# Finding the biaxial strain in the (001) plane that gives Al2CuPt (P2/m) a target density

At what biaxial strain in the (001) plane does Al2CuPt (P2/m) reach a density of 9.444 g/cm³, to within 0.030 g/cm³? Calculations with PBEsol in VASP 6.6.1 can settle this. The settings available are -3, -1.5, 0, +1.5 and +3 %. No other values can be run.

The first run, at 0 %, gives 9.314 g/cm³. The value so far is too low. Since stretching a crystal usually lowers its density, the next setting to try is −3 %, and that gives 9.605 g/cm³. Fitting a straight line to the last two runs suggests −1.3 %. The closest setting on offer is −1.5 %, and the result is 9.463 g/cm³. That meets the target within the tolerance, and the search ends here.